In this part we want to find which of 13 crystals of space group Cmmm has a formation energy of -3.06 eV/atom, within 0.10 eV/atom. The formation energy is calculated for one candidate at a time with PBE in CP2K 2026.2. Here are the mean nearest-neighbour distances of all the candidates, as found in earlier calculations.

| candidate | mean nearest-neighbour distance (Å) |
|---|---|
| CaMgAl8Co2 | 2.5234 |
| MoSiGe | 2.6508 |
| WMoO4 | 1.9797 |
| ZrTi3O8 | 1.9750 |
| TiWO4 | 1.9822 |
| NbW2MoO8 | 1.9909 |
| Ta3AlC4 | 2.1952 |
| GeSn3O8 | 2.0081 |
| YGa2Pd | 2.6704 |
| VAlS4 | 2.3221 |
| NbW5 | 2.7444 |
| NbV | 2.6759 |
| Co3NiSi8 | 2.3140 |

To pick candidates, we used a trend from earlier results for crystals of space group Cmmm. There, a larger mean nearest-neighbour distance mostly comes with a higher formation energy.

The first candidate is Ta3AlC4, and its formation energy comes out as -0.46 eV/atom. This is too high, so next we tried a crystal with a smaller mean nearest-neighbour distance: ZrTi3O8, whose mean nearest-neighbour distance is 1.9750 Å. It gives -3.08 eV/atom. So this is the crystal we were looking for.